Target: a minimum direct gap of 2.093 eV for RuO4 (C2/c), to within 0.010 eV, by varying the pressure. Calculations were done with vdW-DF-C09 in SIESTA. The settings open to us are limited to 0, 2, 4, 6 and 8 GPa.

A first calculation at 0 GPa yields 2.182 eV. Starting from an extreme setting gave a value above the target. That leaves only the settings on one side, and 2 GPa comes next, at 2.097 eV. That falls within the tolerance, which ends the search after two runs.